Screening crystals of space group P4/mmm for a chosen effective electron mass

One at a time, 12 crystals of space group P4/mmm are calculated with PBE in CP2K 2026.2 until one has an effective electron mass of 0.17 mₑ, within 0.01 mₑ. Earlier calculations give the minimum direct gap of each candidate:

| candidate | minimum direct gap (eV) |
|---|---|
| RbLaHf2S6 | 0.9 |
| LiZr2SbO6 | 2.0 |
| Ba2Sn3PbO9 | 1.0 |
| BaCdF4 | 3.9 |
| Sc2HfPbO6 | 0.9 |
| Sr3Hf2SnO9 | 2.9 |
| Sr3HfSn2O9 | 2.0 |
| LuYSc2O6 | 2.5 |
| K3Ta2NbO9 | 2.2 |
| Sr3Ti2SnO9 | 2.2 |
| Sr3Zr2SnO9 | 2.8 |
| Rb2CaSnBr6 | 1.3 |

For crystals of space group P4/mmm, earlier results link a larger minimum direct gap to a larger effective electron mass in most cases, which guides the choice of candidate.

First comes Sr3Hf2SnO9, which gives 0.41 mₑ. The value is too high, so Rb2CaSnBr6 is tried next for its smaller minimum direct gap of 1.3 eV. It gives 0.20 mₑ. Linear estimate from the last two results: a minimum direct gap of about 1.1 eV. Next is Ba2Sn3PbO9, nearest at 1.0 eV, giving 0.17 mₑ. The search ends with Ba2Sn3PbO9, at 0.17 mₑ, after three runs.